The task is to find a biaxial strain in the (010) plane for NdGa (Cmcm). At that biaxial strain in the (010) plane, the volume per atom should be 27.019 Å³, within 0.050 Å³. Calculations with PET-OMat-S in UPET 0.3.1 answer this. The settings at which a calculation may be performed are restricted to -2, -1, 0, +1 and +2 %.

The first result is 26.535 Å³. It comes from the run at 0 %. So far the result was too low. It is known that stretching a crystal usually gives it more volume. That pointed to +1 % as the next setting. The run gave 26.783 Å³.

A linear estimate puts the target near +2.0 %. The nearest setting available is +2 %. There the result is 27.045 Å³. This is within the tolerance. The search ends here.

The table below lists every run. The runs appear in the order in which they were made.

| strain (%) | volume per atom (Å³) |
|---|---|
| 0 | 26.535 |
| 1 | 26.783 |
| 2 | 27.045 |